Out of 11 crystals that contain tantalum, the aim was to find one with a density of states near the Fermi level of 1.293 states/eV per atom, allowing 0.040 states/eV per atom. Candidates were calculated one after another with LDA (VWN) in FLEUR. Before these calculations, the crystal structures had been relaxed with r2SCAN. The known mean atomic mass of each candidate is given below.

```
candidate           mean atomic mass (u)
TaAlW4Mo2 (P4/mmm)                 141.9
ZrTa2MoSi2 (Fmm2)                  100.9
TaPt3 (Cu3Au type)                 191.5
Ti2TaPd3Ge3 (Amm2)                  90.4
Ti2TaAlW4 (P4/mmm)                 129.9
TiTa2W (Heusler)                   148.4
TaW2Si6 (Fmmm)                      79.7
Ta2WMoN4 (P3m1)                     87.2
TaNi3 (Pmmn)                        89.3
TiTaCu2 (P-6m2)                     89.0
Ta3Nb2C5 (C2/m)                     78.9
```

Among crystals that contain tantalum, earlier results showed that the density of states near the Fermi level was mostly higher where the mean atomic mass was higher. The search followed this trend.

The first candidate was Ta2WMoN4, whose density of states near the Fermi level came out as 0.308 states/eV per atom. Since the value was below the target, the search moved to a higher mean atomic mass with TaPt3, at 191.5 u, which gave 1.298 states/eV per atom. The result was within the tolerance of the target, which identified this crystal as the one sought.